The question here is at which biaxial strain in the (0001) plane the density of Ta2W2MoN5 (P3m1) reaches 14.44 g/cm³, within 0.02 g/cm³. I answered it with PBEsol calculations in VASP 6.6.1. Keep in mind that we can run it at 0, +0.8, +1.6 and +2.4 %, and at no other setting.

Starting at +0.8 %, the result was 14.29 g/cm³. Up to now the value is too low. It is known that stretching a crystal usually lowers its density. Following that, the search moves on to 0 %, where the result is 14.45 g/cm³. That meets the target within the tolerance, so there was no need to go further. In all, the search used two runs. Interpolating between the runs, exactly 14.44 g/cm³ would be reached at about +0.050 %.